## Screening crystals of space group P6_3mc by volume per atom

We calculate the volume per atom of 10 crystals of space group P6_3mc with LDA in GPAW 26.7.0, one candidate at a time, until one comes within 0.500 Å³ of 34.151 Å³. To guide the choice, here is the known mean atomic mass of each candidate.

```
candidate	mean atomic mass (u)
Ge3Sn	84.15
KSnP	62.93
KSnSb	93.19
NaSnN	51.90
SiGe3	61.49
CuCSN	30.41
Ga4SbP3	61.70
AgCSN	41.49
AuCSN	63.76
NbAlC2	35.98
```

Among crystals of space group P6_3mc, a higher mean atomic mass has mostly gone with a larger volume per atom in earlier results, and the search uses this to choose candidates.

First up is KSnP. The calculation gives a volume per atom of 27.538 Å³. The result is below the target. Next is Ge3Sn, whose mean atomic mass is higher at 84.15 u, and it comes out at 24.959 Å³. The result for Ge3Sn moved away from the target, against the rule of thumb, so mean atomic mass is clearly not the only thing that matters. Since we fell short, the next choice is KSnSb, with a higher mean atomic mass of 93.19 u. Its result is 33.923 Å³. Since the value is within the tolerance, this is the crystal the search was meant to find.